We look for the pressure that gives Na3Y3Se5S (Cm) a static permittivity of 12.0, within 0.1. Each run is an r2SCAN calculation in the unnamed code. You can run the calculation at 0, 1, 2 and 4 GPa, but at no other setting.

Run 1 is at 4 GPa. We get 11.6. The first run used the setting at one end of the range, and its value is too low. Only settings on one side are left. The next run uses 1 GPa. It gives 12.4. From the last two runs, a straight line points to about 2.5 GPa. We use 2 GPa, the nearest available setting. The result is 12.0. This is close enough to 12.0. We stop after three runs.